Search over strain along [001] under uniaxial stress for Mn2ZnNi4Ge (C2/m). Goal: density of states near the Fermi level = 0.452 states/eV per atom within 0.005 states/eV per atom. Runs: PBEsol, Quantum ESPRESSO. Runs are available only at -2.4, -1.2, 0, +1.2 and +2.4 %.

First run at 0 % gives 0.474 states/eV per atom. Above target, direction unknown from one point. Second run at −2.4 % gives 0.436 states/eV per atom. Estimate by straight line: −1.4 %. Next run at −1.2 %: 0.452 states/eV per atom. The result is close enough to 0.452 states/eV per atom. Search ends.